## Determination of the pressure that yields a target lattice parameter a in Pd (fcc)

The question addressed here is at which pressure the lattice parameter a of Pd (fcc) reaches 3.979 Å, within 0.003 Å. It is answered by GFN1-xTB calculations in tblite. The set of settings at which runs are possible is limited to 0, 1.5, 3 and 6 GPa.

At 6 GPa, the first calculation yields 3.936 Å.

The current value is too low. It is known that pressure usually shortens the lattice parameters. The search therefore moves to 1.5 GPa, which yields 3.971 Å.

A linear estimate from the last two runs gives about 0.5 GPa. Since 0 GPa is the nearest available setting, it is used next, yielding 3.985 Å.

Between 0 GPa and 1.5 GPa, two neighbouring settings, the result passes through the target value of 3.979 Å, yet neither setting gives a result within the tolerance. 0 GPa is the closer of the two, with 3.985 Å. By linear interpolation, the target would be reached at about 0.6 GPa.

The following table collects all runs described above, in chronological order.

| pressure (GPa) | a (Å) |
|---|---|
| 6 | 3.936 |
| 1.5 | 3.971 |
| 0 | 3.985 |